Which of 16 crystals of space group Pmm2 has a maximum zone-centre phonon frequency without LO shift of 585 cm⁻¹, within 20 cm⁻¹? We calculate the maximum zone-centre phonon frequency without LO shift for one candidate at a time with r2SCAN in VASP.

For each candidate, the mean nearest-neighbour distance is known from earlier calculations. The table shows these values.

| candidate | mean nearest-neighbour distance (Å) |
|---|---|
| Si3Ge5 | 2.4049 |
| Ag3Sb | 2.9189 |
| YZrHf2 | 3.1838 |
| GaIn3As3P | 2.5115 |
| LuZrHf2 | 3.1717 |
| TaNb3As2P2 | 2.5670 |
| CaPbPBr | 2.7376 |
| Si4Ge3Sn | 2.4253 |
| CdHgTeSe | 2.7241 |
| TaWN2 | 2.2083 |
| In3As2P | 2.5976 |
| Al2In2Sb3As | 2.6583 |
| AlInAsN | 2.1436 |
| BaPbPBr | 2.9152 |
| SrPbPBr | 2.8238 |
| HgPbTeSe | 2.8146 |

The choice follows a trend seen in earlier results for crystals of space group Pmm2. When the mean nearest-neighbour distance is larger, the maximum zone-centre phonon frequency without LO shift is mostly lower. First we calculate GaIn3As3P. The maximum zone-centre phonon frequency without LO shift is 321 cm⁻¹. Too low. We pick a candidate with a smaller mean nearest-neighbour distance, AlInAsN (2.1436 Å). The result is 595 cm⁻¹. The search is complete. This is the crystal it was looking for.